At what strain along [100] under uniaxial stress does the volume per atom of PtSi (Pnma) come to 15.497 Å³, within a tolerance of 0.009 Å³? This is settled by calculations at the PBE level in VASP. Calculations are, however, available only at 0, +1, +2 and +3 %, so the answer must be drawn from these settings alone.

A first calculation at 0 % produces 15.373 Å³. It is known that stretching a crystal usually gives it more volume. As the result obtained so far is too low, the search moves accordingly to +2 %, where the value is 15.492 Å³. The target of 15.497 Å³ is thereby met to within the tolerance, and the search stops here.